I want to find the biaxial strain in its plane at which TaSe2 (single layer) has a mean nearest-neighbour distance of 2.5793 Å, to within 0.0020 Å. The runs use PBEsol in VASP. The setup allows runs at -2, -1, 0, +1 and +2 %, with no settings in between or beyond these.

I start at -2 %, which gives 2.5723 Å. The value so far is too low. Since stretching a crystal usually moves its atoms apart, the next run moves to -1 %, which gives 2.5795 Å. This meets the target of 2.5793 Å within the tolerance, which ends the search. Interpolated between the runs, 2.5793 Å exactly corresponds to roughly -1.03 %.